## Finding the biaxial strain in its plane that gives TiPbI3Cl3 (single layer) a chosen band gap

Calculations with PBEsol in GPAW 26.7.0 seek the biaxial strain in its plane at which the band gap of TiPbI3Cl3 (single layer) equals 1.31 eV, within 0.01 eV. Calculations are available only at -1.6, -0.8, 0, +0.8 and +1.6 %.

A first calculation at −0.8 % yields 1.27 eV. This is too low. One run does not show which way to go. A second run is made at 0 %. It gives 1.31 eV. This is within the tolerance, and the search ended.